Of 15 crystals that contain sulfur, the aim was to identify one with a mean nearest-neighbour distance of 2.295 Å, to within 0.020 Å. The mean nearest-neighbour distance was obtained with PBEsol in VASP, candidate by candidate.

The search made use of the mean atomic mass, known for every candidate, as listed in the following table.

```
candidate      structure  mean atomic mass (u)
SiSnSe2S2             C2                    61
AlInCu2S4            I-4                    50
Ge2Sb2Te3S2           Cm                    93
Hf2Se3S               C2                   104
InCuTeS               Cc                    85
Pt4Se3S              P-1                   131
Li8SO3             P-42m                    11
Ba2CeWS6          P4/mmm                    79
Mg2ZnHgTe3S         Pmm2                    91
Mg3HgTe3S           P3m1                    86
Cd3Te2S             P3m1                   104
Zn3CdSeS3             Pm                    60
Cd6TeSe2S3            Cm                    88
AgS          zinc blende                    70
Ge3SnSe2S2            Pm                    70
```

The choice was guided by earlier results for crystals that contain sulfur, in which a higher mean atomic mass mostly went with a larger mean nearest-neighbour distance.

The search began with Zn3CdSeS3, which gave 2.356 Å.

The result was too high. A candidate with a lower mean atomic mass was therefore chosen, AlInCu2S4 at 50 u, and it gave 2.302 Å.

With this result the crystal being looked for had been found, after two runs.